Tuning the mean nearest-neighbour distance of ZrO2 (P2_1/c) through the pressure

The question was which pressure brings the mean nearest-neighbour distance of ZrO2 (P2_1/c) to 2.0717 Å, give or take 0.0030 Å. I answered it with PBEsol runs in VASP. We can only run it at 0, 4, 8, 12 and 16 GPa.

First I tried 0 GPa. The result was 2.0842 Å. So far the value is too high. Since pressure usually brings the atoms closer together, the next setting should be 8 GPa. It gives 2.0544 Å. A straight line through the last two runs reaches the target at about 3.4 GPa. The nearest available setting is 4 GPa. It gave 2.0713 Å. This lies within the tolerance of the target. The search took three runs.

All runs are in the table below, first to last.

| pressure (GPa) | mean nearest-neighbour distance (Å) |
|---|---|
| 0 | 2.0842 |
| 8 | 2.0544 |
| 4 | 2.0713 |